### Choice of biaxial strain in the (10-10) plane for a target density of Ga5Sb4As (R3m)

We search for the biaxial strain in the (10-10) plane that brings the density of Ga5Sb4As (R3m) to 5.57 g/cm³, within 0.02 g/cm³, using PBEsol calculations in VASP. Runs can be made at -1, 0, +1 and +2 % and at no other settings.

We start at 0 % and obtain 5.52 g/cm³. As the value is too low and stretching a crystal usually lowers its density, the next run uses -1 %. The result is 5.60 g/cm³. Settings -1 % and 0 % are neighbours, and their results lie on either side of the target, 5.57 g/cm³. Neither is within tolerance, so no setting qualifies. The closest result is 5.60 g/cm³, for -1 %, and a straight line between the two reaches the target at about -0.6 %.